The question is at which biaxial strain in the (001) plane the mean nearest-neighbour distance of Hf3TiSi8 (C222) reaches 2.6586 Å, within 0.0030 Å. I answer it with PBE calculations in VASP. For this check, calculations are possible at 0, +1, +2 and +3 % only, and I cannot add intermediate settings.

The first run, at 0 %, gives 2.6069 Å. The value so far is too low. Since stretching a crystal usually moves its atoms apart, I moved to +1 %, which gave 2.6245 Å. The straight line through the last two results meets the target at about +2.9 %. At +3 %, the closest setting, the result is 2.6592 Å. The result is within tolerance of the target, so no further runs are needed. Total: three runs.